Matching a required volume per atom within crystals that contain caesium

Of 15 crystals that contain caesium, which reaches a volume per atom of 28.2 Å³, within 3.0 Å³? Calculations with PBE in the unnamed code answer this, one candidate at a time.

The mean atomic mass of each candidate is already known:

\begin{tabular}{lr}
\hline
candidate & mean atomic mass (u) \\
\hline
Cs3Cu (I4/mmm) & 115.6 \\
Cs4I (Pm-3m) & 131.7 \\
CsBi3 (I4/mmm) & 190.0 \\
Cs4Br (Pm-3m) & 122.3 \\
Cs4N3 (Pm-3m) & 82.0 \\
Cs2Ta (cubic Laves) & 148.9 \\
Cs2Ti (P4/mmm) & 104.6 \\
Cs2BaP2 (P-3m1) & 93.0 \\
CsH (CsCl type) & 67.0 \\
CsMn2 (P6/mmm) & 80.9 \\
CsSi3 (P-3m1) & 54.3 \\
Cs4Zn (Pm-3m) & 119.4 \\
CsMoPb4 (P6/mmm) & 176.3 \\
Cs2Br3 (R-3c) & 101.1 \\
CsBe3 (Cu3Au type) & 40.0 \\
\hline
\end{tabular}

Earlier results for crystals that contain caesium show that a higher mean atomic mass mostly goes with a larger volume per atom. This guides the choice of candidates.

First candidate: Cs2Br3. Its volume per atom comes out as 55.9 Å³. The value lies above the target, so CsH is chosen for its lower mean atomic mass, 67.0 u. It yields 28.6 Å³. CsH gives 28.6 Å³, which meets the target. The search took two runs.